The question is: what pressure brings the volume per atom of MgTiO3 (R-3) to 9.93 Å³, to within 0.02 Å³? The calculations use PBEsol in VASP. For this question, the set of allowed settings is fixed: 0, 2.5, 5 and 7.5 GPa.

The first setting tried is 0 GPa, which gives 10.20 Å³. At this point the result is too high. It is known that pressure lowers the volume per atom. Applying this, the next setting is 2.5 GPa, and the run gives 10.06 Å³. A straight line through the last two runs reaches the target at about 4.8 GPa. The nearest available setting is 5 GPa, and it gives 9.92 Å³. This lies within the tolerance around the target, and the search is complete after three runs.

The following table summarizes every run above, listed in the sequence in which it was done.

| pressure (GPa) | volume per atom (Å³) |
|---|---|
| 0 | 10.20 |
| 2.5 | 10.06 |
| 5 | 9.92 |